The question here is which pressure gives Si2CO6 (C2) a density of 3.314 g/cm³, within 0.010 g/cm³. We calculate the density with LDA, using CP2K 2026.2. For this question, the available settings are 0, 2, 4, 6 and 8 GPa, and we cannot compute any values in between.

We begin with a run at 2 GPa, which gives 3.138 g/cm³.
The current value is too low, and pressure raises the density. The next setting is therefore 6 GPa. It returns 3.259 g/cm³.
The last two runs suggest, by a straight line, that the target lies at about 7.8 GPa. We therefore run at 8 GPa, the closest available choice, and get 3.316 g/cm³.
The result falls within the tolerance, so no further run is needed.